Picking out one of the crystals that contain selenium with a given band gap

The task is to find, among 12 crystals that contain selenium, a crystal with a band gap of 1.594 eV, to within 0.070 eV, calculating one candidate at a time with PBEsol0 in VASP. Before any of this, the structures had been relaxed with a different method, PBE. To guide the choice, this is the mean atomic mass of every candidate, already known:

| candidate | mean atomic mass (u) |
|---|---|
| MgCdSeS (P3m1) | 61.9 |
| ZnCdSeS (P3m1) | 72.2 |
| In8Te6SeS (Cmm2) | 112.2 |
| Cd4TeSe3 (P-43m) | 101.8 |
| Pb4SeS3 (I4/mmm) | 125.5 |
| Cd4Te3Se (P-43m) | 113.9 |
| MgZnSe2 (P3m1) | 61.9 |
| CdHgSeS (P3m1) | 106.0 |
| ZnCdSeS (R3m) | 72.2 |
| KNbCu2Se4 (Ama2) | 71.9 |
| Pb4SeS3 (Pmmm) | 125.5 |
| MgCdSe2 (P3m1) | 73.7 |

What guides the choice is a trend in earlier results for crystals that contain selenium: where the mean atomic mass is higher, the band gap is mostly smaller. First up is Cd4TeSe3, which gives 1.899 eV. The result is too high, so a crystal with a higher mean atomic mass comes next: In8Te6SeS, with a mean atomic mass of 112.2 u. It gives 1.061 eV. A straight line through the last two results puts the target at a mean atomic mass of about 105.6 u. Among the candidates left, CdHgSeS comes nearest with 106.0 u, and it gives 1.172 eV. So here is where the search ends up. Going by the results so far and the rule we used to steer it, the crystal we want should have its mean atomic mass somewhere between 101.8 u and 106.0 u, but none of the untried candidates falls in that window. After three runs, the closest we got was the value of Cd4TeSe3, at 1.899 eV.